### Looking through crystals of space group P-6m2 for a given mean nearest-neighbour distance

I looked for a crystal among 10 crystals of space group P-6m2 whose mean nearest-neighbour distance is 1.611 Å, allowing 0.040 Å either way, using rev-vdW-DF2 in VASP on one candidate at a time. For each candidate the table gives the known mean atomic mass.

```
candidate,mean atomic mass (u)
VCrN2Cl2,33.6
TaNbW2S8,74.8
GaB2N3,22.2
VWSe2S2,76.1
ZnAl2GeO6,28.8
GaInTe2,109.9
TaW3Se8,113.7
SiC11,13.4
Ca3SiTe,55.2
Nb2WS6,62.4
```

Among crystals of space group P-6m2, a higher mean atomic mass has mostly gone with a larger mean nearest-neighbour distance in earlier results, so I let that guide which candidate to try.

I start with VCrN2Cl2, which gives 2.062 Å. To bring the value down I go to a lower mean atomic mass: SiC11 at 13.4 u gives 1.502 Å. Drawing a straight line through the two most recent results, the target corresponds to a mean atomic mass of roughly 17.3 u. Of the candidates left, GaB2N3 (22.2 u) is nearest, and its result is 1.634 Å. The result is close enough to 1.611 Å, which makes this the crystal I was after.